Finding the share of Si replaced by Ge that gives CoPd4PtSi3 (Pm) the volume per atom we want

The question was at which share of Si replaced by Ge the volume per atom of CoPd4PtSi3 (Pm) reaches 13.88 Å³, within 0.04 Å³. I answered it with PBEsol calculations in VASP 6.6.1. The setup allows runs at 0, 33.3, 66.7 and 100 %, but not at any other setting.

The first run, at 66.7 %, gave 14.21 Å³. Too high, but with only one run I couldn't tell which way to move. A second run at 0 % gave 13.55 Å³. From a linear estimate through the last two runs, the target should be at about 33 %. At 33.3 %, the nearest available setting, the result was 13.86 Å³. Since that falls inside the tolerance, no further runs were needed. In total it took three runs.

All of the runs above are collected here in the order I ran them.

| share replaced (%) | volume per atom (Å³) |
|---|---|
| 66.7 | 14.21 |
| 0 | 13.55 |
| 33.3 | 13.86 |